We want the biaxial strain in the (001) plane at which NaTaO3 (cubic perovskite) has a volume per atom of 12.579 Å³, within 0.030 Å³. To find it, runs are made with LDA in GPAW. A run may be requested at 0, +1, +2 and +3 %, but not at any other setting.

We begin at +1 %, which gives 12.150 Å³. The value so far is too low. Since stretching a crystal usually gives it more volume, the next setting to try is +2 %, which gives 12.357 Å³.

Drawing a straight line through the last two results, we expect the target at about +3.1 %. The nearest setting we can use is +3 %. It gives 12.567 Å³. That meets the target: at +3 % the result is 12.567 Å³, found after three runs.

The following table summarises each run in turn, in the order in which the calculations were done.

| strain (%) | volume per atom (Å³) |
|---|---|
| 1 | 12.150 |
| 2 | 12.357 |
| 3 | 12.567 |